Finding the biaxial strain in the (001) plane that gives RbAlO2 (Fd-3m) a chosen mean nearest-neighbour distance

The aim is to find the biaxial strain in the (001) plane at which RbAlO2 (Fd-3m) has a mean nearest-neighbour distance of 2.140 Å, to within 0.001 Å. Each trial setting is calculated with PET-OMAD-S using UPET. Runs are available at 0, +0.8, +1.6 and +2.4 % and at no other settings.

Starting at +0.8 %, we get a result of 2.137 Å. That is below the target. To learn which way to go we need a second point, and at +2.4 % the result is 2.128 Å. At 0 %, the available setting closest to the linear estimate of +0.27 % from the last two runs, the result is 2.142 Å. The search ends without a match. The target of 2.140 Å falls between the results of 0 % and +0.8 %, which are adjacent among the available settings, yet neither comes within the tolerance. Of the two, 0 % is closer, at 2.142 Å, and linear interpolation puts the target near +0.32 %.